**Searching crystals of space group I4/mmm for a chosen transverse speed of sound**

The task is to find, among 16 crystals of space group I4/mmm, one with a transverse speed of sound of 3.88 km/s, give or take 0.10 km/s. Each candidate is calculated in turn with PET-OMat-S in UPET.

Previous work has computed the volume per atom for each candidate. The table collects these values.

```
candidate	volume per atom (Å³)
Zr4CN3	12.37
Co5Ni4	10.78
Ni2Pd	12.39
ZrHf3N4	11.77
MgHf4ZnI2N6	15.16
PtRu4	14.20
La2FeO4	13.93
TiZn2	15.23
YSc4N5	12.24
Fe2Ni	11.40
Hf3C2N	12.25
LaMo2B2	15.99
Nb2CrN3	10.46
K6SeS2	36.06
Ti2VCN2	9.48
ThGa2Ru2	18.59
```

Past calculations on crystals of space group I4/mmm point to a trend. A larger volume per atom mostly comes with a lower transverse speed of sound. This guides the choice of candidates. First up is Fe2Ni, with a result of 2.41 km/s. That is too low, so the next candidate should have a smaller volume per atom. The choice is Nb2CrN3, whose volume per atom is 10.46 Å³. It gives 3.86 km/s. That makes this crystal the answer. It took two runs to find it.